We ask at which share of Te replaced by S the density of CdHgTeSe (Pmm2) reaches 6.204 g/cm³ within 0.020 g/cm³, and answer this with PBE calculations in CP2K 2026.2. We compute this quantity only at 0, 25, 50, 75 and 100 %.

The search begins at 75 %, which yields 6.235 g/cm³.
This is too high, and a single run does not show which way to go, so we add a second run at 100 %, which gives 6.158 g/cm³.
Neither 75 % nor 100 % yields a result within the tolerance, although the target of 6.204 g/cm³ lies between them. We report 75 % as the closest, with 6.235 g/cm³, and a straight line through both results meets the target at about 85 %.